Runs with GLLB-SC in GPAW 26.7.0 are used to find a crystal with a band gap of 1.18 eV, within 0.20 eV. There are 14 crystals that contain aluminium to choose from, and they are calculated one at a time. Atomic positions and cells were relaxed beforehand with PBE.

For every candidate, the mean atomic mass is already known. It is given in the table below.

\begin{tabular}{lr}
\hline
candidate & mean atomic mass (u) \\
\hline
AlGaIn2N4 (P222\_1) & 47.8 \\
AlInO3 (Cc) & 38.0 \\
AlAuAsI (R3m) & 106.4 \\
Al7InN8 (Pm) & 26.0 \\
Al2GaN3 (Cm) & 27.6 \\
AlGaIn2As2P2 (Pm) & 67.3 \\
YAl3N4 (Cmmm) & 28.2 \\
ScAl2N3 (Cm) & 23.5 \\
AlGa5As3P3 (Pm) & 57.8 \\
Al3InN4 (Pm) & 31.5 \\
AlCuS2 (I-42d) & 38.7 \\
Al3GaSb4 (P-43m) & 79.7 \\
AlBP2 (P-4m2) & 24.9 \\
AlBiO3 (R3m) & 56.8 \\
\hline
\end{tabular}

Within crystals that contain aluminium, the band gap is mostly smaller where the mean atomic mass is higher. This rule from earlier results directs the search.

The first run is for YAl3N4. It gives 3.63 eV. The result is too high. So the search turns to a higher mean atomic mass. The choice is AlGaIn2As2P2, at 67.3 u. Its result is 1.09 eV. The tolerance is met. The search ends after two runs.